Finding the biaxial strain in the (100) plane that gives Si6GeC (Cm) a chosen volume per atom

Using r2SCAN in GPAW 26.7.0, I searched for the biaxial strain in the (100) plane at which Si6GeC (Cm) has a volume per atom of 17.245 Å³, with a tolerance of 0.050 Å³. The calculations were limited to the settings -3.6, -2.4, -1.2 and 0 %. Any answer therefore refers to one of these values rather than to a point in between.

Starting at 0 % gives a value of 18.185 Å³. It is known that stretching a crystal usually gives it more volume. As the result up to this point was too high, this pointed towards -2.4 %, which gave 17.541 Å³. The last two runs, joined by a straight line, point to about -3.5 %. At -3.6 %, the closest setting to that, the value is 17.231 Å³. Since this is within the tolerance, the search stopped at this point, having taken three runs.

All the calculations mentioned so far are collected in the table below, in chronological order.

<table>
<tr><th>strain (%)</th><th>volume per atom (Å³)</th></tr>
<tr><td>0</td><td>18.185</td></tr>
<tr><td>-2.4</td><td>17.541</td></tr>
<tr><td>-3.6</td><td>17.231</td></tr>
</table>